The question here concerns AlGaIn4As6 (P3m1): for what biaxial strain in the (0001) plane is its volume per atom equal to 25.860 Å³, within 0.040 Å³? I address it with LDA, as implemented in GPAW. The available data are limited to the settings 0, +0.8, +1.6 and +2.4 %.

A first calculation at +1.6 % yields 26.109 Å³. The value so far is too high. Since stretching a crystal usually gives it more volume, I move to +0.8 %, which gives 25.847 Å³. This meets the target of 25.860 Å³ within the tolerance, which concludes the search. If I interpolate between the runs, the value 25.860 Å³ itself corresponds to about +0.840 %.